The aim is to find, among 13 crystals of space group P6_3/mmc, a crystal whose minimum direct gap equals 2.575 eV to within 0.200 eV. Candidates are evaluated successively by r2SCAN+D3(BJ) calculations with VASP 6.6.1. The following table gives the formation energy of the candidates, taken from previous calculations.

<table>
<tr><th>candidate</th><th>formation energy (eV/atom)</th></tr>
<tr><td>GaInO3</td><td>-2.037</td></tr>
<tr><td>HfS2</td><td>-1.650</td></tr>
<tr><td>SnC</td><td>1.284</td></tr>
<tr><td>CdSe</td><td>-0.634</td></tr>
<tr><td>WSe2</td><td>-0.614</td></tr>
<tr><td>InTe</td><td>-0.449</td></tr>
<tr><td>SiC</td><td>0.205</td></tr>
<tr><td>MoS2</td><td>-1.055</td></tr>
<tr><td>CsBr</td><td>-2.098</td></tr>
<tr><td>InSe</td><td>-0.664</td></tr>
<tr><td>GaInS3</td><td>-0.719</td></tr>
<tr><td>MoSe2</td><td>-0.752</td></tr>
<tr><td>ScHO2</td><td>-2.811</td></tr>
</table>

Earlier results for crystals of space group P6_3/mmc show that those with a higher formation energy mostly have a smaller minimum direct gap. This tendency guides the choice of candidates. Calculation of the minimum direct gap of MoS2, the first candidate, gives 1.754 eV. With the result too low, GaInO3 is selected for its lower formation energy (-2.037 eV/atom). Its calculated value is 2.474 eV. After two runs, GaInO3 is found to meet the target, with 2.474 eV.